Which of 12 crystals of two elements has a density of 9.1 g/cm³, within 0.4 g/cm³? We calculate the density with PBEsol in the unnamed plane-wave code, one candidate at a time.

We already have the mean atomic mass for all candidates, as listed below.

| candidate | structure | mean atomic mass (u) |
|---|---|---|
| BiB | CsCl type | 110 |
| PbO | Cccm | 112 |
| CaSi2 | I4_1/amd | 32 |
| MnSb | rock salt | 88 |
| ZnCd | CsCl type | 89 |
| VO2 | rutile | 28 |
| GaNi3 | Cu3Au type | 61 |
| Ta8N7 | Fm-3m | 103 |
| Ta4C3 | R3m | 109 |
| CoSi | P6/mmm | 44 |
| ZrOs | CsCl type | 141 |
| W2C | P-3m1 | 127 |

For crystals of two elements, a higher mean atomic mass has mostly gone together with a higher density in earlier results, and this helps us decide which candidate to try.

For Ta4C3, the first candidate, the calculated density is 14.9 g/cm³.

Since the result is above the target, we look for a lower mean atomic mass. GaNi3, at 61 u, gives 9.3 g/cm³.

That is close enough to 9.1 g/cm³, and the search among the crystals is complete.